# Which of the point defects in crystals that contain silicon has the wanted maximum gap near the Fermi level?

Among 13 point defects in crystals that contain silicon, I look for one with a maximum gap near the Fermi level of 0.44 eV, allowing 0.10 eV either way. Each candidate is calculated separately with PBEsol in VASP.

For each candidate, the distance to the site's neighbours is known from earlier calculations and is given here.

| candidate | crystal structure | defect | mean distance to neighbours (Å) |
|---|---|---|---|
| Si4Ge | R-3m | Bi-doped, cell of 30 atoms | 2.64 |
| MgZnSi2O6 | R3 | Ag-doped, cell of 40 atoms | 2.12 |
| Ru2Si3 | P-4c2 | 6.25% Co | 2.36 |
| MgSiN2 | I-42d | Ga-doped, cell of 40 atoms | 2.01 |
| MgSiO3 | C2/m | 25% Sb | 2.37 |
| AlAgSiO4 | I-4 | B-doped, cell of 35 atoms | 1.48 |
| HfSiC2 | P3m1 | Ga-doped, cell of 36 atoms | 2.09 |
| SiGe5N8 | I-4 | 12.5% S | 2.22 |
| Zr3Si3N8 | R3 | Ge-doped, cell of 28 atoms | 2.38 |
| HfSiSn2O8 | Cmm2 | Ga-doped, cell of 48 atoms | 2.03 |
| SiC | wurtzite | P-doped, cell of 48 atoms | 2.17 |
| Si2GeSnO8 | Immm | 25% Al | 1.90 |
| SiGeSnN4 | Cc | Nb-doped, cell of 28 atoms | 1.96 |

Among point defects in crystals that contain silicon, a larger distance to the site's neighbours mostly goes with a smaller maximum gap near the Fermi level, as earlier results show. This tells me which candidate to try. I start with Si2GeSnO8 with 25% Al, whose maximum gap near the Fermi level comes out as 2.54 eV. That is too high, so I turn to a crystal with a larger distance to the site's neighbours: Ge-doped Zr3Si3N8, whose distance to the site's neighbours is 2.38 Å. It gives 0.54 eV. This crystal meets the requirement, so no further candidates need to be checked.